**Selecting one of the crystals of space group Pm-3n by its density of states near the Fermi level**

Which of 9 crystals of space group Pm-3n has a density of states near the Fermi level of 0.654 states/eV per atom, within 0.009 states/eV per atom? Candidates are calculated one at a time with PBE in GPAW. The structures were not relaxed with the method used here but with r2SCAN.

The mean atomic mass is available for all candidates and appears in the following table.

```
candidate  mean atomic mass (u)
V3Ga                       55.6
V3Ge                       56.4
V3Pb                       90.0
Nb3In                      98.4
V3Si                       45.2
Nb3Ir                     117.7
Nb3Ga                      87.1
Nb3Sn                      99.4
V3Sn                       67.9
```

The choice of candidates is guided by earlier results for crystals of space group Pm-3n. In these, the density of states near the Fermi level is mostly lower when the mean atomic mass is higher.

Candidate 1 is V3Ge. Its density of states near the Fermi level is 1.491 states/eV per atom.

The result is above the target. A higher mean atomic mass is chosen next: Nb3Ir, with 117.7 u, which gives 0.659 states/eV per atom.

This crystal meets the target within the tolerance. The search is complete.